**Searching crystals of three elements for a target volume per atom**

Target: a volume per atom of 15.267 Å³ ± 0.200 Å³, sought among 11 crystals of three elements. Each candidate is a separate SevenNet-l3i5 calculation in SevenNet. Known values of mean atomic mass for all candidates:

| candidate | structure | mean atomic mass (u) |
|---|---|---|
| Zn3CdO4 | Pm | 47 |
| LaZn2Pt3 | Cmmm | 142 |
| HfGe2N4 | R3m | 54 |
| HgPbO3 | R32 | 91 |
| ScBN2 | P3m1 | 21 |
| MgP2O6 | C2/m | 20 |
| Co2NiRu2 | R3m | 76 |
| Hf3Si3N8 | R3 | 52 |
| Pd2SiGe | Pmma | 78 |
| BaNiO2 | Cmcm | 57 |
| SiSnC2 | P3m1 | 43 |

Earlier results for crystals of three elements show that those with a higher mean atomic mass mostly have a larger volume per atom, and this guided the choice of candidates.

The search begins with Zn3CdO4, whose volume per atom comes out at 13.475 Å³. The value is below the target, so Co2NiRu2 is chosen for its higher mean atomic mass of 76 u. Its result is 12.448 Å³. Against expectation, Co2NiRu2 took the result away from the target. Clearly more than mean atomic mass is involved. The search proceeds with the remaining candidates. To bring the value up, a candidate with a higher mean atomic mass is needed. HgPbO3, whose mean atomic mass is 91 u, gives 15.282 Å³. The search ends with this crystal, whose result is within the tolerance.